## Matching a desired longitudinal speed of sound across crystals that contain calcium

To find which of 11 crystals that contain calcium reaches a longitudinal speed of sound of 3.509 km/s within 0.100 km/s, the candidates are calculated one after another with UPET at the PET-OMAD-S level.

For each of the candidates, the volume per atom has already been calculated in earlier work, and these values are collected in the table below.

```
candidate,structure,volume per atom (Å³)
Ca3CdO4,Pm-3m,13.4
Ca4Bi2O,I4/mmm,25.7
CaGaSiH,P3m1,16.4
Ca3Cd2Hg,P-3m1,26.4
BaSrCa2Sn2,Pmn2_1,35.1
CaAl2C2,P-3m1,12.8
Sr3CaSe4,Pm-3m,28.7
CaMg2SbAs,P-3m1,25.3
CaCu2Pt3,Cmmm,16.3
CaMoSe4,I4_1/a,26.3
CaPt5,P6/mmm,17.8
```

Among crystals that contain calcium, earlier results indicate that a larger volume per atom mostly goes together with a lower longitudinal speed of sound, which served as a guide in selecting the next candidate. The search starts with Ca4Bi2O, for which the calculation gives 3.985 km/s. Too high a result leads next to Sr3CaSe4, whose volume per atom of 28.7 Å³ is larger, and the calculation gives 4.414 km/s. With Sr3CaSe4 the search moves away from the target, which indicates that the volume per atom alone does not decide the outcome. Because the last value is too high, BaSrCa2Sn2 is chosen next for its larger volume per atom of 35.1 Å³, yielding 3.475 km/s. This crystal is therefore the one that was sought, and the search ended there.